Among 9 crystals that contain niobium, I look for one with a Young's modulus of 326.83 GPa, within 6.00 GPa, calculating one candidate at a time with PET-OMat-S in UPET. The table below lists the formation energy of each candidate from earlier calculations.

```
candidate       structure  formation energy (eV/atom)
Zr2HfTaNb2N6         P3m1                       -1.38
NbVSi2               R-3m                       -0.12
NbRu2         cubic Laves                       -0.01
Hf5NbN6              C2/m                       -1.69
Nb4Sn3             I4/mmm                       -0.12
Ti2Nb3CrN6             Cm                       -1.13
TaNbAgMo3            Cmm2                        0.12
TiNbAl12W2         I4/mmm                       -0.28
ZrTi2NbSi4             Pm                       -0.76
```

The choice follows a trend from earlier results for crystals that contain niobium: a higher formation energy mostly comes with a lower Young's modulus.

NbVSi2 goes first, at 131.95 GPa.

Too low, so I move to a lower formation energy. Hf5NbN6 has -1.69 eV/atom and comes out at 328.01 GPa.

It falls within the tolerance, so this crystal is the one, found after two runs.